**The biaxial strain in the (010) plane at which Ta5NbN6 (Cm) reaches a given density**

We look for the biaxial strain in the (010) plane that brings the density of Ta5NbN6 (Cm) to 13.06 g/cm³. A deviation of 0.02 g/cm³ is allowed. The method is PBE, in VASP. We can run the calculation at -0.5, 0, +0.5 and +1 % only.

Start at 0 %. The result is 12.96 g/cm³. The result is too low. Recall that stretching a crystal usually lowers its density. We therefore try -0.5 % and get 13.06 g/cm³. The value lies within the tolerance, so we stop.